This section describes how I searched 10 crystals that contain boron for a transverse speed of sound of 5.533 km/s (within 0.200 km/s), computing the transverse speed of sound for each candidate in turn with PBEsol in Quantum ESPRESSO 7.5. For all candidates, the mean atomic mass is known beforehand. The values are listed below.

| candidate | structure | mean atomic mass (u) |
|---|---|---|
| B4PN3 | P-43m | 14.53 |
| Al2BN3 | P3m1 | 17.80 |
| AlBPN | P3m1 | 20.69 |
| YB2C2 | P4/mbm | 26.91 |
| Ti3PbB | Pm-3m | 72.32 |
| YPt3B | R-3m | 136.99 |
| B2PN | Pmc2_1 | 16.65 |
| GaBN2 | P3m1 | 27.14 |
| LaB6 | Pm-3m | 29.11 |
| AlB3AsP3 | P3m1 | 28.41 |

For crystals that contain boron, earlier calculations show that the transverse speed of sound mostly falls as the mean atomic mass rises: a higher mean atomic mass usually comes with a lower transverse speed of sound. This guided my choice.

The first candidate is LaB6, whose transverse speed of sound comes out as 5.280 km/s.

Because this is too low, I picked YB2C2 next, with a lower mean atomic mass (26.91 u). The calculation yields 5.449 km/s.

The search therefore ends here, with this crystal as the one sought.